Finding the biaxial strain in the (001) plane that gives CoNi3Pd2 (Amm2) a chosen density

Using PET-OMat-S in UPET 0.3.1, we search for the biaxial strain in the (001) plane at which the density of CoNi3Pd2 (Amm2) comes to 9.982 g/cm³, allowing a deviation of 0.010 g/cm³. The setting must come from the list -3.6, -2.4, -1.2 and 0 %, as these are the only values at which a run is possible.

We begin at -2.4 % and obtain 10.169 g/cm³. So far the value is too high. Given that stretching a crystal usually lowers its density, the search turns to -1.2 %, where the calculation yields 10.070 g/cm³. The last two runs, joined by a straight line, point to roughly -0.1 %. We choose 0 %, the nearest available setting, and find 9.985 g/cm³. The result is close enough to the target of 9.982 g/cm³, so no further run is needed.